The goal is a density of states near the Fermi level of 1.01 states/eV per atom, within 0.03 states/eV per atom, among 8 crystals that contain magnesium. The candidates are calculated one by one with PBE+D3(BJ) in GPAW 26.7.0.

We start from the volume per atom of each candidate, which earlier calculations provide, as shown in the following table.

| candidate | volume per atom (Å³) |
|---|---|
| Mg2AgAu (Heusler) | 17.201 |
| LaMg (CsCl type) | 29.599 |
| MgCuPCl (R3m) | 18.839 |
| MgCuPBr (R3m) | 19.972 |
| MgMnPCl (R3m) | 18.877 |
| MgCuPI (R3m) | 22.139 |
| LuMg (CsCl type) | 24.620 |
| SrMgSi (P-6m2) | 26.760 |

The choice is guided by a pattern seen in earlier results for crystals that contain magnesium: a larger volume per atom mostly comes with a higher density of states near the Fermi level.

The first candidate is SrMgSi, and its density of states near the Fermi level comes out as 0.51 states/eV per atom. Below target. A candidate with a larger volume per atom is taken: LaMg, volume per atom = 29.599 Å³, giving 1.00 states/eV per atom. This is the crystal we were looking for, so the search ends here, after two runs.